### Finding the share of Cl replaced by I that gives Cs2SnPbCl6 (P4/mmm) a wanted volume per atom

The question here concerns Cs2SnPbCl6 (P4/mmm): what share of Cl replaced by I brings its volume per atom to 37.12 Å³, give or take 0.70 Å³? Calculations with PBE, carried out in VASP 6.6.1, provide the answer. In answering it, we can draw only on calculations at 0, 16.7, 50, 83.3 and 100 %, the settings at which runs are possible.

We begin at 50 %, where the calculation yields 44.42 Å³.

This is too high, and a single run does not tell us which way to move, so a second run is made at 83.3 %. It gives 49.38 Å³.

The linear estimate based on the two most recent runs is about 1 %. Since 0 % is the nearest setting available, we calculate there and find 36.82 Å³.

The result is close enough to the target value of 37.12 Å³ to fall within the tolerance, and the search is complete after three runs.